The aim is to establish the pressure for which the density of C11F7 (C2/m) lies within 0.03 g/cm³ of 2.21 g/cm³. To this end, runs at several settings were made with PET-OMAD-S+D3(BJ) in UPET 0.3.1. The available settings are restricted to 0, 2, 4 and 8 GPa, and no intermediate values can be computed.

The initial run is made at 0 GPa. It gives 1.91 g/cm³. The next run uses 4 GPa and gives 2.35 g/cm³. This setting was chosen because the value so far was too low, and pressure raises the density. Drawing a straight line through the two most recent results, one expects the target at roughly 2.7 GPa. At 2 GPa, the nearest setting to this, the value is 2.20 g/cm³. The result is thus close enough to the target, and the search is complete after three runs.